**Which of the crystals of space group I4/mcm has the effective hole mass we want**

Among 9 crystals of space group I4/mcm, is there one whose effective hole mass comes to 2.242 mₑ, within 0.070 mₑ? The effective hole mass of each candidate is worked out in turn, using PBEsol in VASP. Previous calculations supply the band gap of all the candidates, gathered in the table below.

| candidate | band gap (eV) |
|---|---|
| GaInO3 | 0.50 |
| LiInTe2 | 0.35 |
| ScInO3 | 1.39 |
| RbInTe2 | 1.02 |
| KInSe2 | 1.67 |
| NaInTe2 | 0.53 |
| NaGaSe2 | 1.55 |
| K3ZnCl5 | 4.19 |
| KInTe2 | 0.91 |

For crystals of space group I4/mcm, past results indicate that the band gap and the effective hole mass tend to rise together. A larger band gap therefore points to a larger effective hole mass, which informs the next choice.

Beginning with KInTe2, we obtain an effective hole mass of 0.571 mₑ. The result falls short, pointing to a crystal with a larger band gap. We take K3ZnCl5, at 4.19 eV, and obtain 2.598 mₑ. Too high, so we turn to a smaller band gap, choosing KInSe2 (1.67 eV), which gives 0.777 mₑ. The search ends here without a match. Judging by the results so far and the rule that steered the search, the crystal we are after should have a band gap between 1.67 eV and 4.19 eV, yet none of the candidates still untried falls in that window. The nearest result came from K3ZnCl5, at 2.598 mₑ.